The search concerns 12 crystals that contain hafnium, and the goal is an electronic permittivity of 4.6, within 0.1. With PBEsol in VASP, the candidates are calculated one at a time.

Each candidate has a minimum direct gap known from earlier calculations. These values appear in the following table.

\begin{tabular}{lr}
\hline
candidate & minimum direct gap (eV) \\
\hline
Sr2HfGeO6 (Fm-3m) & 4.6 \\
HfTiSn2O6 (Amm2) & 1.9 \\
CaHf2PbO6 (Pmm2) & 3.3 \\
Zr3HfO8 (C222) & 4.0 \\
HfSn3O8 (P-42m) & 1.7 \\
ZrHfGe2O8 (I-4m2) & 4.2 \\
Hf3TiO8 (Amm2) & 2.9 \\
HfSiO4 (P-42\_1m) & 3.1 \\
Ba2HfTiO6 (P4mm) & 2.5 \\
HfSi2GeO8 (P-1) & 2.7 \\
Ca2ZrHfO6 (Fm-3m) & 3.4 \\
Hf2SN2 (P6\_3/mmc) & 1.9 \\
\hline
\end{tabular}

Among crystals that contain hafnium, a larger minimum direct gap has mostly gone together with a lower electronic permittivity in earlier results, and the search makes use of this. For Zr3HfO8, the first candidate, the calculation gives 4.4. With the last value too low, Ca2ZrHfO6 is taken next, as its minimum direct gap (3.4 eV) is smaller. The calculation yields 4.6. Here the target of 4.6 is met, and the crystal in question has been found after two runs.